Among 11 crystals of four elements, the search looks for a minimum direct gap of 2.355 eV, within 0.200 eV. Each candidate is calculated in turn with HSE06 in the unnamed plane-wave code. Structures were relaxed beforehand with LDA.

The candidates and their known mean atomic masses:

| candidate | structure | mean atomic mass (u) |
|---|---|---|
| ZnIn2SiO6 | I4/m | 41.91 |
| Ga2In3As2P3 | Imm2 | 72.67 |
| GaIn3SbP3 | R3m | 78.61 |
| AlGa3SbP3 | Pmm2 | 56.35 |
| In2CdSiO6 | I4/m | 46.61 |
| LaYAl2O6 | P4/mmm | 37.78 |
| TiSnSO2 | Pmm2 | 46.13 |
| LuSc2BiO6 | P4/mmm | 56.99 |
| ZrSiGe2O8 | C2/m | 32.71 |
| LaLuAl2O6 | P4/mmm | 46.38 |
| AlGa4In3Sb8 | R3m | 101.53 |

The choice is guided by earlier results for crystals of four elements: where the mean atomic mass is higher, the minimum direct gap is mostly smaller.

Calculated first, TiSnSO2 has a minimum direct gap of 0.416 eV. That is too low, so a crystal with a lower mean atomic mass is next: ZrSiGe2O8, at 32.71 u. It gives 4.373 eV. A straight line through the last two results puts the target at a mean atomic mass of about 39.55 u. Of those left, LaYAl2O6 comes nearest (37.78 u) and gives 5.077 eV. This runs against the rule of thumb: LaYAl2O6 lands further from the target. Mean atomic mass is not the only factor. Since the value lies above the target, we turn to ZnIn2SiO6, whose mean atomic mass is higher at 41.91 u. It gives 2.389 eV. This is the crystal that was sought, and the search ends.